## Debye temperature of AlGa2P3 (Cc) as a function of share of P replaced by As

The target is a Debye temperature of 311.48 K ± 5.00 K for AlGa2P3 (Cc). The required share of P replaced by As is found from MACE-MPA-0 runs in MACE 0.3.16. The accessible settings are restricted to 16.7, 50, 83.3 and 100 %.

A first calculation at 16.7 % yields 405.86 K.

The opening run at an extreme setting came out too high, which leaves settings on one side only. At 50 %, the value is 365.51 K.

Linear estimation puts the target at about 95 %. The nearest setting available is 100 %, giving 310.55 K.

The result lies within tolerance, so the search stops after three runs.